**Finding the strain along [100] under uniaxial stress at which Si3Ge3N8 (Imm2) reaches a target density**

Calculations with PBE in Quantum ESPRESSO are used to find the strain along [100] under uniaxial stress at which the density of Si3Ge3N8 (Imm2) equals 5.371 g/cm³ within 0.008 g/cm³. The available settings are -4.5, -3, -1.5 and 0 %. No other setting can be run.

At 0 %, the first calculation gives 5.270 g/cm³.

It is known that stretching a crystal usually lowers its density. Because the current value is too low, the next run used -1.5 % and obtained 5.320 g/cm³.

A straight line through the last two runs reaches the target at about -3.0 %. The nearest available setting, -3 %, gives 5.373 g/cm³.

That result is within the tolerance, and the search stops after three runs.